Searching crystals of space group P3m1 for a given transverse speed of sound

The question is which of 9 crystals of space group P3m1 has a transverse speed of sound of 2.299 km/s, within 0.080 km/s. I calculated the transverse speed of sound with PBEsol in the unnamed plane-wave code, one candidate at a time.

The mean atomic mass is already known for every candidate:

```
candidate   mean atomic mass (u)
Cu3AgPt2                     115
TaNbGe                       115
GaIn5SbAs5                    95
CaZnO2                        34
GaB2SbAs2                     60
Zr2TaC2N                      67
Zn2TeSe                       84
AlNiRu                        62
HfVWC3                        75
```

Earlier results for crystals of space group P3m1 show that a higher mean atomic mass mostly goes with a lower transverse speed of sound, so that's a useful guide for picking the next candidate.

I started with HfVWC3, which gives 4.037 km/s.

Too high. Moving to a higher mean atomic mass, the next candidate is Cu3AgPt2 (115 u), which gives 2.256 km/s.

It's within the tolerance, so this is the one. Total: two runs.